Among 11 crystals of space group Fmm2, which one has a density of states near the Fermi level equal to 0.43 states/eV per atom, to within 0.03 states/eV per atom? We answer this by calculating the density of states near the Fermi level of candidates in turn, using LAK in VASP. Before these calculations were made, each structure was relaxed using PBEsol. We start from the following table, which gives the known mean atomic mass of each candidate.

```
candidate  mean atomic mass (u)
PtRu7                    112.82
Si3C                      24.07
Ag2AuSb3                 129.66
PtIr7                    192.58
Al3NiCu2                  44.46
Al3Cu2Ir                  66.71
TiAlW                     86.23
PtRh7                    114.43
Al3InCu2                  53.81
Al3InAu2                  98.28
Al3CoCu2                  44.50
```

In earlier results for crystals of space group Fmm2, those with a higher mean atomic mass have mostly had a higher density of states near the Fermi level, so we choose candidates with this in mind.

Take PtRu7 first. Its calculated density of states near the Fermi level is 0.81 states/eV per atom. To bring the value down, we move to TiAlW, whose mean atomic mass of 86.23 u is lower. Its result is 0.72 states/eV per atom. The result is above the target. The next candidate should have a lower mean atomic mass, and Al3CoCu2, at 44.50 u, gives 0.41 states/eV per atom. With this result we have found the crystal sought, and the search ends.